### Finding the share of Y replaced by Hf at which YB2 (P6/mmm) reaches a given lattice parameter a

A value of the share of Y replaced by Hf is looked for at which the lattice parameter a of YB2 (P6/mmm) lies within 0.0070 Å of 3.1223 Å. The calculations are done in UPET 0.3.1 with PET-OMAD-S. It should be kept in mind that runs are possible at 0, 33.3, 66.7 and 100 % and at no other settings.

To begin with, a calculation is made at 0 %. It gives 3.2725 Å.

A value that is too high was found at the first setting, which lies at the edge of the available range. All remaining candidates are on one side of it. 33.3 % is therefore chosen, and the result is 3.2262 Å.

The value has moved towards the target, but not far enough. So the setting is moved further in the same direction, to 100 %, where 3.1272 Å is obtained.

The result is close enough to the target, 3.1223 Å, and no further runs are needed. In total, three runs were made.